Target: band gap of Ba2TiSnO6 (P4/mmm) equal to 1.775 eV within 0.040 eV, varying biaxial strain in the (001) plane. Method PBE, code VASP. There are no runs outside 0, +1.5, +3 and +4.5 %, so intermediate settings cannot be checked.

Starting at +4.5 % gives 1.522 eV.

Too low at the extreme setting means the remaining settings are all on one side. The next run uses +3 % and returns 1.699 eV.

That step went the right way but not far enough, so next is +1.5 %: 1.886 eV.

Result: no match. The neighbouring settings +1.5 % and +3 % straddle 1.775 eV, and neither is within the tolerance. +3 % is nearest, at 1.699 eV, and a linear estimate between them places the target at about +2.4 %.

Each run mentioned above is listed below, in the order it was performed.

<table>
<tr><th>strain (%)</th><th>band gap (eV)</th></tr>
<tr><td>4.5</td><td>1.522</td></tr>
<tr><td>3</td><td>1.699</td></tr>
<tr><td>1.5</td><td>1.886</td></tr>
</table>